### Screening crystals of three elements for a target band gap

The task is to find, among 15 crystals of three elements, a crystal whose band gap is 0.4 eV to within 0.1 eV. Each candidate is calculated in turn with HSE06, using VASP 6.6.1. The crystal structures used here had been relaxed beforehand with rev-vdW-DF2.

For each candidate we already know the mean atomic mass, as listed below.

| candidate | structure | mean atomic mass (u) |
|---|---|---|
| CdH2O2 | P-3m1 | 29 |
| GeSnO2 | Cm | 56 |
| V2SbTe2 | P6_3/mmc | 96 |
| W3MoSe8 | Pmm2 | 107 |
| ZnSnS2 | R-3m | 62 |
| HfSeS | P3m1 | 97 |
| CrClO | Pmmn | 34 |
| MoTeSe | P-6m2 | 101 |
| Sc2Ge2Se5 | P-3m1 | 70 |
| Pt2Se3S | Cm | 110 |
| Ge3SnSe4 | Cc | 82 |
| CdSnSe2 | P4mm | 97 |
| WMo3Te8 | Pmm2 | 124 |
| NbPtSe4 | P2_1/m | 101 |
| GeSb2Te4 | R-3m | 118 |

We can guide the search with a trend seen in earlier results for crystals of three elements: where the mean atomic mass is higher, the band gap is mostly smaller.

Our first choice is ZnSnS2. Its band gap is 1.7 eV. Too high. A crystal with a higher mean atomic mass should bring us closer, so we try HfSeS with 97 u, which gives 1.3 eV. The result lies above the target. Following the rule of thumb, we pick a crystal whose mean atomic mass is higher, namely GeSb2Te4 (118 u), and obtain 0.5 eV. This matches the target of 0.4 eV, so the search stops after three runs.